## Searching among films with (110) faces that contain silicon for a chosen work function

To find which of 11 films with (110) faces that contain silicon reaches a work function of 3.4 eV within 0.1 eV, candidates are calculated in turn with PBE in the unnamed code.

The table below gives the mean nearest-neighbour distance of each candidate, taken from earlier calculations.

| candidate | crystal structure | film | mean nearest-neighbour distance (Å) |
|---|---|---|---|
| WSiGe(110) | I4mm | 9.3 Å | 2.5620 |
| Ti2SiGe(110) | P2/m | 9.1 Å | 2.5886 |
| BaSrSi4(110) | C222_1 | 6.7 Å | 2.6416 |
| CoSi(110) | CsCl type | 13.8 Å | 2.3559 |
| Na2CdSi(110) | F-43m | 12.3 Å | 2.9110 |
| HfTiSi2Ge2(110) | F222 | 6.5 Å | 2.5271 |
| V2Ni5Mo3Si5(110) | – | 10 Å, V at the surface | 2.3693 |
| HfTiSi2(110) | P2_1/m | 6.0 Å | 2.5002 |
| Cr2Ni5Mo3Si5(110) | – | 10 Å, Cr at the surface | 2.3543 |
| ZrSi2(110) | Fddd | 6.6 Å | 2.5042 |
| NiMoSi(110) | half-Heusler | 7.9 Å | 2.3831 |

Earlier results for films with (110) faces that contain silicon show that those with a larger mean nearest-neighbour distance mostly have a smaller work function. This trend guides the choice of the next candidate. The search starts with NiMoSi(110). Its calculated work function is 4.7 eV. Since the last result is too high, Ti2SiGe(110) is chosen next for its larger mean nearest-neighbour distance of 2.5886 Å. The calculation gives 4.5 eV. The value is above the target. The next candidate therefore has a larger mean nearest-neighbour distance: Na2CdSi(110), at 2.9110 Å, gives 2.2 eV. The value is below the target. The next candidate therefore has a smaller mean nearest-neighbour distance: BaSrSi4(110), at 2.6416 Å, gives 3.3 eV. The result falls within the tolerance, so this crystal is the one sought, found after four runs.